## Locating a target minimum direct gap among crystals that contain magnesium

Which of 12 crystals that contain magnesium has a minimum direct gap of 3.32 eV, within 0.10 eV, is determined with WC in FLEUR, the minimum direct gap being calculated for one candidate at a time. The geometries were taken from an earlier relaxation with r2SCAN. For every candidate, the mean atomic mass is already available, as listed below.

| candidate | structure | mean atomic mass (u) |
|---|---|---|
| MgZn3S4 | P-43m | 43.6 |
| MgCdSe2 | P-3m1 | 73.7 |
| MgZnSe2 | P-4m2 | 61.9 |
| MgHfZnSnO6 | R3 | 48.3 |
| MgH2 | Pnma | 8.8 |
| Mg2SeS | I-42d | 39.9 |
| MgCdSe2 | P3m1 | 73.7 |
| MgTe2 | Pa-3 | 93.2 |
| Mg3TeSe2 | P3m1 | 59.7 |
| MgH2 | Pbcn | 8.8 |
| Mg2PBr | P-6m2 | 39.9 |
| Ba3MgNb2O9 | P-3m1 | 51.1 |

It is known from earlier results for crystals that contain magnesium that the minimum direct gap is mostly smaller when the mean atomic mass is higher. The search is directed accordingly.

The search starts with MgTe2, giving 1.11 eV. As the value is too low, Mg2SeS is calculated next, its mean atomic mass being lower at 39.9 u. The result is 2.81 eV. The value lies below the target. The next candidate, MgH2 (Pnma), has a lower mean atomic mass (8.8 u) and yields 3.38 eV. This crystal matches the target of 3.32 eV, and the search is stopped.